**Setting the band gap of SiGe (zinc blende) by thickness of a hydrogen-capped film with (110) faces**

The question is at which thickness of a hydrogen-capped film with (110) faces the band gap of SiGe (zinc blende) reaches 2.4 eV, within 0.1 eV. I answered it with r2SCAN calculations in GPAW. Any run would have to use one of 4, 9.9, 15.9 and 21.8 Å.

I started at 21.8 Å. That gives 1.0 eV.

My first run sat at the very end of the available settings. Its value came out too low. So the search can only move in one direction. I ran 15.9 Å next. The result is 1.1 eV.

Still short of the target, though in the right direction. At 4 Å the result is 2.4 eV.

That result meets the target within the tolerance. No further runs are needed.